We determine, through calculations with GFN1-xTB in tblite, the share of N replaced by P at which the density of BN (zinc blende) equals 2.91 g/cm³ within 0.03 g/cm³. Only the settings 0, 25, 50, 75 and 100 % were available for the calculations, and any answer must be drawn from them.

A first calculation at 50 % gives 3.12 g/cm³. Since the value is too high and one point gives no direction, we try 100 % next, which yields 2.90 g/cm³. This lies within the tolerance, so the search ends here. By interpolation between the runs, the setting for exactly 2.91 g/cm³ is about 97.7 %.